For TiO2 (Pbca), the biaxial strain in the (001) plane that gives a volume per atom of 10.29 Å³, within 0.02 Å³, is sought here with LDA in SIESTA. The accessible settings are limited to -1.2, 0, +1.2 and +2.4 %, and no intermediate values can be run.

Starting at 0 %, the result is 10.41 Å³. Because stretching a crystal usually gives it more volume, a value that is too high indicates which side to search next. The choice is -1.2 %, giving 10.29 Å³. With 10.29 Å³, the run at -1.2 % meets the target. In total, two runs were made.